The minimum direct gap of ZrHfTi2O8 (Pmmm) as a function of the biaxial strain in the (001) plane

Using the unnamed code with r2SCAN, we search for the biaxial strain in the (001) plane at which the minimum direct gap of ZrHfTi2O8 (Pmmm) equals 2.221 eV to within 0.007 eV. Calculations can be run only at the settings -2, -1, 0, +1 and +2 %.

At −2 %, the first calculation yields 2.357 eV.
Too high at the first, end-of-range setting. That leaves settings on one side only. The next, −1 %, gives 2.330 eV.
A straight line through the last two runs reaches the target at about +3.0 %. The nearest setting available is +2 %, which gives 2.217 eV.
That lies close enough to the target of 2.221 eV, and the search is complete after three runs.